We seek, among 10 crystals of space group P4/mmm, a crystal with a longitudinal speed of sound of 5.379 km/s to within 0.100 km/s. Each candidate is calculated in turn with r2SCAN, using the unnamed plane-wave code. For each of the candidates, the volume per atom has been determined in previous calculations. The values are as follows.

```
candidate  volume per atom (Å³)
NbIr                      15.85
TaVW2                     15.69
TiTaCN                    10.35
Al2RhMo                   14.15
Mg2ZnCdO4                 10.63
In4CoPd                   20.54
HfTiCN                    10.98
Al4GaCo5                  11.30
Ta2PtW                    16.68
Hf2SiC                    15.76
```

Earlier results for crystals of space group P4/mmm show that those with a larger volume per atom mostly have a lower longitudinal speed of sound. This guides the choice among the candidates.

A first calculation, for Al4GaCo5, gives 7.329 km/s.

The value is above the target, and the next candidate is therefore NbIr, whose volume per atom of 15.85 Å³ is larger. Its result is 5.311 km/s.

This is the crystal that was sought, and the search ends here.